WSnO5 (Pm): biaxial strain in the (001) plane required for a given in-plane stress

The aim was to find the biaxial strain in the (001) plane at which the in-plane stress of WSnO5 (Pm) reached -5.38 GPa, within 0.50 GPa. This was determined by calculations with SevenNet-l3i5 in SevenNet. Only the settings -1.6, -0.8, +0.8 and +1.6 % were open to calculation.

The first run, at -0.8 %, gave -2.66 GPa.
The result up to this point was too high. Because more stretching needs more tensile stress, the setting was changed to -1.6 %. This gave -5.38 GPa.
The target of -5.38 GPa was thereby met within the tolerance, and the search ended after two runs.